This search covers 11 crystals of space group P3m1. It seeks a volume per atom of 14.08 Å³ (tolerance 0.80 Å³) and calculates it with PBE in VASP 6.6.1 for one candidate at a time. Already available for all candidates is the mean atomic mass:

| candidate | mean atomic mass (u) |
|---|---|
| In2SbAs | 106.6 |
| Ho4S | 138.4 |
| Ga2InAs3 | 79.8 |
| ZrNb2N3 | 53.2 |
| Ga2Cd3O | 82.1 |
| ScGa2N3 | 37.7 |
| Mg5O | 22.9 |
| Ga3SbAs2 | 80.1 |
| B2P3 | 22.9 |
| B3N | 11.6 |
| SiGe5C6 | 38.6 |

Earlier results for crystals of space group P3m1 show that those with a higher mean atomic mass mostly have a larger volume per atom. This guides the choice here.

Calculated first, ScGa2N3 has a volume per atom of 12.73 Å³.

That is too low, so a crystal with a higher mean atomic mass is next: SiGe5C6, at 38.6 u. It gives 11.89 Å³.

The rule of thumb fails for SiGe5C6, whose result moved off target. Since mean atomic mass is not all that counts, more candidates follow. To bring the value up, Ga2InAs3 follows, whose mean atomic mass of 79.8 u is higher. Result: 25.75 Å³.

On a straight line through the last two points, the target lies near a mean atomic mass of 45.1 u. ZrNb2N3 (53.2 u) is nearest and yields 14.09 Å³.

This is the crystal the search was for, and no further candidate is checked.